The question is at which biaxial strain in the (0001) plane the mean nearest-neighbour distance of B2PN (R3m) reaches 1.6924 Å. A tolerance of 0.0010 Å is allowed. Calculations with PET-MAD-S 1.6 in UPET answer it. Only the following settings can be computed: -2, -1, 0, +1 and +2 %.

At −2 %, the first run yields 1.6797 Å. The value so far is too low. We know that stretching a crystal usually moves its atoms apart. The next setting is therefore −1 %. It gives 1.6860 Å. Draw a straight line through the last two points. It meets the target near 0.0 %. At 0 %, the closest setting, we get 1.6923 Å. This is within the tolerance. The search ends.